The aim is to find the pressure that brings the band gap of LiLaMo2O8 (I-4) to 3.39 eV, within 0.01 eV. Each run is a PBEsol calculation in Quantum ESPRESSO. For reference, the available settings are 0, 2, 4 and 8 GPa, and no others.

The search starts at 0 GPa, with a result of 3.47 eV. A value above the target at the outermost setting leaves settings on one side only. The next, 4 GPa, yields 3.45 eV. The last step went the right way but not far enough, so the next run is at 8 GPa, further on. It gives 3.39 eV. The result meets the target within the tolerance, which ends the search after three runs.

For reference, the runs above are collected below in the order they were made.

```
pressure (GPa),band gap (eV)
0,3.47
4,3.45
8,3.39
```